For GeTeSe (P3m1), we look for the number of layers at which the mean nearest-neighbour distance equals 2.6771 Å to within 0.0010 Å. Each run uses LDA in SIESTA. Only the settings 1, 2, 3 and 4 layers can be computed, and the search is restricted to them.

We start at 3 layers and obtain 2.6860 Å. This is too high, and one run does not show which way to go. A second run at 4 layers gives 2.6864 Å. Since the last step moved away from the target, we try 2 layers on the other side. The result is 2.6768 Å. That meets the target of 2.6771 Å within the tolerance. The search ends after three runs.